Search among crystals of four elements for a given mean nearest-neighbour distance

Which of 9 crystals of four elements has a mean nearest-neighbour distance of 3.0150 Å, within 0.0400 Å? The mean nearest-neighbour distance is calculated with PBE in GPAW, one candidate at a time.

The table gives the known mean atomic mass for every candidate.

\begin{tabular}{lr}
\hline
candidate & mean atomic mass (u) \\
\hline
MgZrTa2O8 (Cm) & 50.45 \\
Cs2Sn2Br3Cl3 (P-4m2) & 84.93 \\
BaLi2SnSe4 (I-42m) & 73.23 \\
KInCuS3 (Imm2) & 52.27 \\
K2SiPbTe4 (C2/m) & 102.99 \\
Ge3SnPb3C (Cm) & 121.28 \\
CdSbS2Cl (Pnma) & 66.75 \\
TaSi3Ge2C2 (Cmm2) & 54.31 \\
ZrTi2NiSi4 (Pm) & 44.75 \\
\hline
\end{tabular}

Earlier results show a pattern for crystals of four elements. Those with a higher mean atomic mass mostly also have a larger mean nearest-neighbour distance, which guides the next pick.

First: CdSbS2Cl, with a mean nearest-neighbour distance of 2.5713 Å. The result falls short, so the search moves to a higher mean atomic mass: K2SiPbTe4 (102.99 u) yields 3.0390 Å. The result for K2SiPbTe4, 3.0390 Å, is within tolerance. In all, two runs.